Goal: find the biaxial strain in the (10-10) plane at which the volume per atom of MgCdSeS (P3m1) equals 26.247 Å³ to within 0.030 Å³. Method: SevenNet-l3i5 calculations in SevenNet 0.13.0. Only the following settings can be used in a run: -2.4, -1.6, -0.8 and 0 %.

Starting at 0 %, the calculation gives 26.479 Å³. At this point the result is too high. It is known that stretching a crystal usually gives it more volume. Applying this, the next setting is -1.6 %, and the run gives 26.054 Å³. A straight line through the last two runs reaches the target at about -0.87 %. The nearest available setting is -0.8 %, and it gives 26.267 Å³. This is within the tolerance, so the search ends.